Search among crystals of space group Pm for a target longitudinal speed of sound

We search 12 crystals of space group Pm for a longitudinal speed of sound of 4.38 km/s, within 0.08 km/s. Each candidate is calculated in turn with GFN1-xTB in tblite 0.8.0. The table below lists the mean nearest-neighbour distance of each candidate from earlier calculations.

```
candidate     mean nearest-neighbour distance (Å)
Al3BAs2P2                                   2.227
AlGa2BiP4                                   2.436
Si7Sn                                       2.424
Al2Ga2SbAsP2                                2.414
Nb2Mo2Se3S3                                 2.520
Si5GeSn2                                    2.430
Co2Ni2Si3Ge                                 2.341
AlGa3In2P6                                  2.430
Al4AsP2N                                    2.208
Ga3SbN4                                     2.009
AlGa2In3P6                                  2.447
AlGa5SbAs5                                  2.479
```

The choice is guided by earlier results for crystals of space group Pm. In these, the longitudinal speed of sound is mostly lower where the mean nearest-neighbour distance is larger.

First candidate: Ga3SbN4. Result: 5.03 km/s. The result exceeds the target. We move to Al4AsP2N, with a larger mean nearest-neighbour distance of 2.208 Å, and get 6.35 km/s. For Al4AsP2N, the value moved the wrong way. The mean nearest-neighbour distance is therefore not the only factor. The search goes on. To bring the value down, a crystal with a larger mean nearest-neighbour distance is chosen. This is Nb2Mo2Se3S3 (2.520 Å), which gives 4.26 km/s. The linear estimate for the mean nearest-neighbour distance is about 2.502 Å. AlGa5SbAs5 comes closest among the remaining candidates, at 2.479 Å. Result: 4.35 km/s. This is the crystal sought. The search ends after four runs.